The question considered here is which of 10 crystals that contain silicon has a Fermi velocity of 7.031 ×10⁵ m/s, within 0.400 ×10⁵ m/s. The Fermi velocity is calculated for one candidate at a time with RPBE in Elk 10.4.9. These calculations start from structures that had been relaxed with PBE. As a guide, the table below gives the mean atomic mass, which is known for every candidate:

```
candidate,mean atomic mass (u)
Ru2SiGe (Heusler),75.7
CoSi (rock salt),43.5
FeRu2Si (Heusler),71.5
SiGe (rock salt),50.4
CoSi (CsCl type),43.5
InSi (rock salt),71.5
TiSi (rock salt),38.0
SiSn (rock salt),73.4
NbSi2 (I4/mmm),49.7
CoSi (zinc blende),43.5
```

For crystals that contain silicon, previous results indicate that the Fermi velocity is mostly higher where the mean atomic mass is higher. The choice of the next candidate is based on this trend. CoSi (CsCl type) is calculated first and gives 2.470 ×10⁵ m/s. Since the value is too low, SiGe is calculated next, its mean atomic mass (50.4 u) being higher. The result is 13.772 ×10⁵ m/s. This is too high, so a crystal with a lower mean atomic mass is taken next: NbSi2, whose mean atomic mass is 49.7 u. It gives 6.763 ×10⁵ m/s. Its value lies within the tolerance, and this crystal is accordingly the one that was sought. The search required three runs.